## Finding a suitable lattice parameter a among crystals with the zinc-blende structure

This example searches 13 crystals with the zinc-blende structure for a lattice parameter a of 6.10 Å, within 0.07 Å. Using SIESTA 5.4.2 with LDA, we calculate the candidates one by one. The mean atomic mass is already known for every candidate and is listed in the table below.

```
candidate,mean atomic mass (u)
AlN,20.49
AuBr,138.44
CdSe,95.69
MoC,53.98
HfC,95.25
GaTe,98.66
WN,98.92
GaSi,48.90
FeN,34.93
InSi,71.45
GeC,42.32
TaC,96.48
RuN,57.54
```

Among crystals with the zinc-blende structure, earlier results show a general pattern: where the mean atomic mass is higher, the lattice parameter a is mostly larger as well. This helps guide the search. Our first choice is InSi, and its lattice parameter a turns out to be 5.98 Å. Below the target: a higher mean atomic mass is needed, and HfC, at 95.25 u, gives 4.95 Å. Contrary to the rule of thumb, HfC takes us further from the target. This shows that the mean atomic mass is not the only thing that matters, and we go on. As the value falls short of the target, a crystal with a higher mean atomic mass is chosen next. This is AuBr, at 138.44 u, and the result is 6.06 Å. This crystal therefore meets the target, and the search stops after three runs.